The question considered here is which pressure brings the minimum direct gap of SrTe (rock salt) to 2.306 eV, to within 0.010 eV. It is answered by calculations in FLEUR with PBE. The crystal structures used in these calculations had previously been relaxed with PBEsol. Runs were possible at 0, 1, 2 and 4 GPa only, and the discussion below is confined to these settings.

At 0 GPa, the initial calculation yields a value of 2.414 eV. An extreme setting was chosen for the first run, and the result exceeds the target. Consequently the search is confined to one side of the range. The next run, at 2 GPa, returns 2.305 eV. The deviation from the target is within the tolerance. The search is accordingly complete after two runs.